The search concerns ZrSO (P4/nmm) and asks which biaxial strain in the (001) plane brings its volume per atom to 13.279 Å³, within 0.030 Å³. The answer is obtained from LDA calculations in CP2K 2026.2. Calculations are available only at -1, 0, +1 and +2 %.

A first calculation at 0 % yields 13.127 Å³. The value obtained so far is too low. Since stretching a crystal usually gives it more volume, the next setting is +2 %, which gives 13.463 Å³. On a linear estimate from the last two points, the target would be met at about +0.9 %. A run at +1 %, the nearest setting available, gives 13.295 Å³. This satisfies the tolerance. The search therefore ends, having required three runs in total.